PBEsol calculations in GPAW are used to find the share of Ge replaced by Si at which Ge3N4 (Fd-3m) has a density of 6.1 g/cm³, to within 0.1 g/cm³. Only the settings 0, 33.3, 66.7, 83.3 and 100 % are open for runs.

At 33.3 % the calculation gives 5.8 g/cm³. Too low. One run does not show which way to go, so a second run is made at 66.7 %: 4.9 g/cm³. The step went the wrong way, so the next run is at 0 %. Result: 6.5 g/cm³. No available setting is within the tolerance. Between the neighbouring settings 0 % and 33.3 % the result passes 6.1 g/cm³, but neither value is near enough. 33.3 % is closer and gives 5.8 g/cm³. Drawing a straight line between the two results gives about 19 % as the crossing point.